**Screening crystals that contain scandium by minimum direct gap**

Which of these 15 crystals that contain scandium has a minimum direct gap of 1.58 eV, within 0.10 eV? We find out by calculating one candidate after another with LDA in SIESTA 5.4.2. All structures were first relaxed with r2SCAN. The calculations here then started from them.

The mean atomic mass is known for all candidates. Here it is:

```
candidate           mean atomic mass (u)
ScAlO3 (Cm)                        23.99
Y6ScInN8 (P2/m)                    50.33
Sc3In2N5 (Immm)                    43.45
KScHf2O6 (Amm2)                    53.70
Sc2AlBiO6 (R3)                     42.19
KScAg4O4 (I-4m2)                   57.95
YScIn2N4 (R-3m)                    52.44
ScTaSn2O6 (P4/mmm)                 55.93
Sc2Al2In3N7 (R3m)                  41.88
MgSc2GeO6 (P2_1/c)                 28.28
Sc2TaNbO8 (P2)                     40.98
ScAl3B4N8 (Pm)                     17.57
ScGaO3 (P6_3/mmc)                  32.54
ScAlO3 (P6_3/mmc)                  23.99
ScAl3Ga4N8 (Pm)                    32.30
```

In earlier results for crystals that contain scandium, mean atomic mass and minimum direct gap mostly move in opposite directions: a higher mean atomic mass, a smaller minimum direct gap. That tells us where to look. KScAg4O4 first. Its minimum direct gap is 1.08 eV. Too low, so we go to a lower mean atomic mass: YScIn2N4 (52.44 u), which gives 1.86 eV. A linear estimate puts the required mean atomic mass at about 54.42 u. Among the remaining crystals KScHf2O6, at 53.70 u, is nearest. Its result is 3.60 eV. The result for KScHf2O6 moved away from the target, against the rule of thumb. So the mean atomic mass is not all that counts. The search goes on. Since that is too high, we pick a crystal with a higher mean atomic mass, namely ScTaSn2O6 at 55.93 u. It gives 1.58 eV. That settles it. This crystal is the one looked for.